Picking out a crystal of wanted elastic constant C13 from crystals that contain mercury

Among 10 crystals that contain mercury, we look for an elastic constant C13 of 43.1 GPa within 0.6 GPa. Candidates are run one after another with PET-MAD-S 1.6 in UPET. For each candidate, the mean nearest-neighbour distance from earlier calculations is as follows.

```
candidate     structure  mean nearest-neighbour distance (Å)
SrHgF3              R3c                                2.431
GaHgO2         P6_3/mmc                                2.084
MgHgTeSe           P3m1                                2.668
HgGeBi2            P3m1                                2.794
BaHgTe2            R-3m                                3.221
Zn2HgTe2Se         P3m1                                2.620
Mg3Hg2Se5         I-4m2                                2.609
ZnHg4S5             R3m                                2.487
Cd4Hg2Te3Se3       P3m1                                2.719
Zn5HgTe3S3         P3m1                                2.468
```

For crystals that contain mercury, earlier results mostly pair a larger mean nearest-neighbour distance with a lower elastic constant C13. Candidates are picked with this in mind.

First up is Zn2HgTe2Se: 29.9 GPa.

The value lies below the target. Next is GaHgO2, whose mean nearest-neighbour distance of 2.084 Å is smaller, and it gives 49.4 GPa.

The value lies above the target. Next is SrHgF3, whose mean nearest-neighbour distance of 2.431 Å is larger, and it gives 43.0 GPa.

With this result, the crystal that was looked for is found after three runs.